Which biaxial strain in the (110) plane brings the minimum direct gap of AlN (rock salt) to 7.310 eV, give or take 0.050 eV? The answer comes from G0W0@PBE calculations in ABINIT. These calculations start from structures that had already been relaxed with r2SCAN. No values are stored for settings other than -4.5, -3, -1.5 and 0 %.

The first run, at 0 %, gives 7.175 eV.
A first run at the edge of the range gave a value that was too low. Because settings remain on one side only, -1.5 % is tried next. It gives 7.409 eV.
The search ends without a match. Results for the neighbouring settings -1.5 % and 0 % enclose the target of 7.310 eV, yet both fall outside the tolerance. Of the two, -1.5 % comes closest, at 7.409 eV. Linear interpolation places the target at about -0.9 %.